The search covers 8 crystals of space group P3m1, looking for a density of 10.55 g/cm³ with a tolerance of 0.20 g/cm³. Each candidate is calculated separately with EAM in LAMMPS.

The mean atomic mass of each candidate is already known and listed below.

| candidate | mean atomic mass (u) |
|---|---|
| Al2Cu2Au3Pd2 | 109 |
| FeCoPd | 74 |
| Co6Ni5Cu | 59 |
| NiCu3Pt | 89 |
| Co5CuPt2 | 94 |
| TiW | 116 |
| FeCoNi | 58 |
| FeCoPt | 103 |

The choice is guided by earlier results for crystals of space group P3m1: in these, a higher mean atomic mass mostly comes with a higher density.

Calculation starts with Co6Ni5Cu, whose density comes out at 8.83 g/cm³. The next candidate, FeCoPd, has a higher mean atomic mass of 74 u, chosen because the last result was too low. Its result is 9.64 g/cm³. A linear estimate from the last two results places the target near a mean atomic mass of 91 u. The closest remaining candidate is NiCu3Pt (89 u), which yields 11.32 g/cm³. The results so far, read with the rule that directed the search, narrow the mean atomic mass of the wanted crystal to the range from 74 u to 89 u. No candidate not yet computed falls within it, so the search ends here after three runs. The best approach to the target of 10.55 g/cm³ was 11.32 g/cm³, obtained for NiCu3Pt.